### In3P2N (Pm): adjusting share of In replaced by Al to reach a given shear modulus

The aim is to find the share of In replaced by Al at which In3P2N (Pm) has a shear modulus of 42 GPa to within 1 GPa, using MACE-MPA-0 in MACE 0.3.16. Calculations can only be run at the following settings: 33.3, 66.7, 83.3 and 100 %.

The first run, at 66.7 %, gives 38 GPa. That is too low, and one run does not show which way to go, so we tried 100 % next, which gives 47 GPa. A straight line through the last two runs reaches the target at about 82 %. The nearest available setting is 83.3 %, which gives 42 GPa. That meets the tolerance, and the search finishes after three runs.